The density of Nb3WO8 (C2/m) is to be brought to 6.975 g/cm³, within 0.005 g/cm³. The required strain along [010] under uniaxial stress is found by runs with PBE, done in CP2K 2026.2. Available settings: -1.5, -0.75, 0, +0.75 and +1.5 %. No other settings can be run.

First, +1.5 % is tried. It gives 6.886 g/cm³. +0.75 % is chosen next. The reason is that the current value is too low and stretching a crystal usually lowers its density. The run at +0.75 % gives 6.907 g/cm³. The last two runs are joined by a straight line. It meets the target at about -1.68 %. At -1.5 %, the nearest setting, 6.978 g/cm³ is found. The target of 6.975 g/cm³ is therefore reached within the tolerance. The search stops here.